An effective electron mass of 0.277 mₑ, within 0.010 mₑ, is the target. The 8 candidates are crystals of space group Fmm2, and each is calculated individually with PBE in VASP 6.6.1.

The candidates are listed below together with their band gap. Each value is taken from earlier calculations.

```
candidate	band gap (eV)
K2SnI3Br3	0.5
Cs2SnI3Br3	0.6
Cd3BrCl3F2	2.3
Cs2AgAuI3Cl3	0.9
Rb2Au2I3Cl3	0.6
Rb2SnI3Br3	0.5
Si3CO8	5.2
Na2SnI3Br3	0.6
```

Earlier results for crystals of space group Fmm2 point to a relation between band gap and effective electron mass. A larger band gap mostly comes with a larger effective electron mass. The search is guided by this relation. The search starts with Si3CO8, which gives 0.603 mₑ. Since the result is too high, Cs2AgAuI3Cl3 is chosen next for its smaller band gap of 0.9 eV. It yields 0.564 mₑ. The result is above the target. The next candidate, K2SnI3Br3, has a smaller band gap of 0.5 eV and gives 0.272 mₑ. This value is within the tolerance. The search thus ends after three runs with this crystal.